A search of films with (100) faces for a specified work function

We sought, among 12 films with (100) faces, a crystal with a work function of 4.32 eV to within 0.06 eV. Candidates were calculated one after another with PBE using VASP 6.6.1.

As a starting point, the table below lists the mean nearest-neighbour distance of each candidate as obtained in earlier calculations.

| candidate | crystal structure | film | mean nearest-neighbour distance (Å) |
|---|---|---|---|
| TiPtSi2(100) | Pmn2_1 | 5.3 Å | 2.477 |
| NbVO4(100) | P-42_1m | 4.7 Å | 1.867 |
| Pd2Rh(100) | C2/m | 20.2 Å | 2.709 |
| CaMnBi2(100) | P4/nmm | 9.1 Å | 2.900 |
| Ni2Rh3(100) | C2/m | 11.3 Å | 2.547 |
| Ni2Pt(100) | Immm | 6.7 Å | 2.492 |
| ScAuGe(100) | P4/nmm | 11.9 Å | 2.735 |
| TaMo(100) | Cmmm | 6.5 Å | 2.652 |
| KMnP(100) | P4/nmm | 7.6 Å | 2.586 |
| Sn(100) | I4_1/amd | 5.9 Å | 2.966 |
| YPd2Sb2(100) | P4/nmm | 4.5 Å | 2.713 |
| ZrPtSi2(100) | Pmn2_1 | 12.3 Å | 2.555 |

Earlier results establish a tendency within films with (100) faces: those with a larger mean nearest-neighbour distance mostly have a smaller work function. The candidates were chosen with this in mind.

We began with Ni2Rh3(100), for which the work function is 4.81 eV. As the result exceeds the target, we turned to a crystal with a larger mean nearest-neighbour distance, namely ScAuGe(100) (2.735 Å), which yields 3.75 eV. Linear estimation from the two most recent results points to a mean nearest-neighbour distance of about 2.634 Å. Among the remaining crystals, TaMo(100), with 2.652 Å, is closest and gave 3.91 eV. The value lies below the target. The next candidate, ZrPtSi2(100), has a smaller mean nearest-neighbour distance of 2.555 Å and gives 4.15 eV. With the target set at 4.32 eV, the search did not yield a matching crystal. The rule applied throughout, together with the results obtained, constrains the mean nearest-neighbour distance of the wanted crystal to lie between 2.547 Å and 2.555 Å. None of the candidates not yet examined falls in this window, and the best approximation remains ZrPtSi2(100), with 4.15 eV.